Goal: among 12 crystals that contain gallium, one with a minimum direct gap of 0.997 eV, within 0.090 eV. I run revTPSS in VASP on the candidates one after the other. I used structures relaxed beforehand with PBE.

I list the known mean atomic mass of every candidate here:

```
candidate   structure  mean atomic mass (u)
Ga2O3            R-3c                 37.49
Sc3Al4GaN8       R-3m                 26.54
Al4GaSb5          R3m                 78.65
GaBP2             R3m                 35.62
Ga2Cd3SnO8         Cm                 51.67
Ga3InP4           R3m                 55.99
Al2GaInO6          Cm                 33.45
Ga3AlN4            Pm                 36.52
Mg3Ga2N4         C2/c                 29.82
ScAlGa2N4          Pm                 33.43
AlGaSbAs           Pm                 73.35
K3GaP2           C2/c                 41.49
```

From what I have seen before for crystals that contain gallium, the minimum direct gap tends to fall as the mean atomic mass rises. I pick candidates on that basis. I started with Mg3Ga2N4 and got 1.332 eV. Above target. Next candidate: Ga3AlN4, mean atomic mass 36.52 u, which is higher. It gives 2.092 eV. I expected Ga3AlN4 to come closer, but it moved away. The mean atomic mass does not tell the whole story. To bring the value down I chose Ga3InP4, whose mean atomic mass of 55.99 u is higher. Its result is 1.011 eV. This is within tolerance, so the search ends here after three runs.